At which pressure does the lattice parameter a of Mg6Sb3As (R-3m) reach 8.9788 Å, within 0.0100 Å? PBEsol calculations in VASP answer this. Calculations are available only at 0, 1, 2, 3 and 4 GPa.

A first calculation at 0 GPa yields 9.0453 Å. The value so far is too high. Since pressure usually shortens the lattice parameters, the next run uses 1 GPa, which gives 8.9737 Å.

This is within the tolerance of the target, and the search ends after two runs. Interpolating between runs gives about 0.93 GPa for exactly 8.9788 Å.